# Selection of a candidate from crystals of space group Cmm2 on the basis of bulk modulus

Which of 11 crystals of space group Cmm2 has a bulk modulus of 214.83 GPa within 6.00 GPa? To answer this, candidates were calculated one after another using SevenNet-0 as implemented in SevenNet. The table below gives the mean nearest-neighbour distance of each candidate, taken from earlier calculations.

| candidate | mean nearest-neighbour distance (Å) |
|---|---|
| HfSiSn2O8 | 1.926 |
| Zr3Hf2NbZn6 | 2.761 |
| Be3CdTe2S2 | 2.303 |
| Si5Sn2C | 2.185 |
| ZrTi2TaO8 | 1.995 |
| Ga3InSb2As2 | 2.591 |
| Si5GeSn2 | 2.444 |
| TiIr2RuO8 | 1.975 |
| TaVIr2O8 | 1.983 |
| HfTi2NbO8 | 1.999 |
| Co13Rh3 | 2.465 |

The choice of the next candidate draws on earlier results for crystals of space group Cmm2, in which a larger mean nearest-neighbour distance was mostly accompanied by a lower bulk modulus.

We began with Ga3InSb2As2, obtaining a bulk modulus of 43.59 GPa. The value lies below the target. The next candidate, TiIr2RuO8, has a smaller mean nearest-neighbour distance of 1.975 Å and yields 237.13 GPa. From the last two results, a linear estimate gives a mean nearest-neighbour distance of approximately 2.046 Å. Among the candidates not yet calculated, HfTi2NbO8 (1.999 Å) is nearest, and its value is 199.17 GPa. The result is under the target, so we moved to TaVIr2O8, a crystal with a smaller mean nearest-neighbour distance (1.983 Å). Its value is 217.93 GPa. This crystal meets the requirement, and no further candidates were examined.